**Biaxial strain in the (110) plane as a means of setting the strain normal to the plane of Mn2InAu (P4/mmm)**

Calculations with PBE, run in VASP, are used to locate the biaxial strain in the (110) plane at which the strain normal to the plane of Mn2InAu (P4/mmm) comes to −1.13 %, with a tolerance of 0.10 %. Calculations are available at -2, -1, +1 and +2 % and at no other settings.

The first run, at −2 %, gives 1.16 %.

With the current result too high, the next step follows from the fact that a crystal that is stretched in a plane usually gets thinner across it. That step is +1 %, and its value is −0.57 %.

A linear estimate from the last two results puts the target near +2.0 %. The closest setting that can be used is +2 %, where the result is −1.12 %.

This lies within the tolerance of the target, and the search ends after three runs.